The question to be answered is which of 13 crystals that contain phosphorus has a mean nearest-neighbour distance of 2.3287 Å, within 0.0200 Å. The mean nearest-neighbour distance is calculated for one candidate at a time with LDA in CP2K.

The search is guided by the mean atomic mass, which is known for each candidate and given in the table below.

\begin{tabular}{lr}
\hline
candidate & mean atomic mass (u) \\
\hline
Zn3P2 (P4\_2/nmc) & 51.6 \\
B4AsP3 (Amm2) & 26.4 \\
Ga2PN (P3m1) & 46.1 \\
Ga2CuPS2 (I-4m2) & 49.7 \\
Al4AsP3 (Pm) & 34.5 \\
Al2GaSb2P (Cm) & 66.4 \\
Al6Sb3As2P (Pm) & 59.0 \\
Al3GaAs2P2 (Pm) & 45.3 \\
In6As4PN (Pm) & 86.1 \\
Al2GaInP4 (P-4m2) & 45.3 \\
B4BiP3 (Amm2) & 43.1 \\
B5Sb2P3 (R3m) & 39.0 \\
In2PN (P3m1) & 68.7 \\
\hline
\end{tabular}

For crystals that contain phosphorus, earlier results indicate that the mean nearest-neighbour distance is mostly larger where the mean atomic mass is higher. This trend is used in choosing the next candidate.

Al6Sb3As2P is calculated first. The result is 2.4672 Å. The value lies above the target. A candidate with a lower mean atomic mass is therefore needed, and Ga2PN, with 46.1 u, is calculated, giving 2.0547 Å. From a linear estimate based on the last two results, the target should be met at a mean atomic mass near 54.7 u. The closest candidate left is Zn3P2, with 51.6 u, for which 2.3245 Å is obtained. The crystal sought has thus been found, after three runs.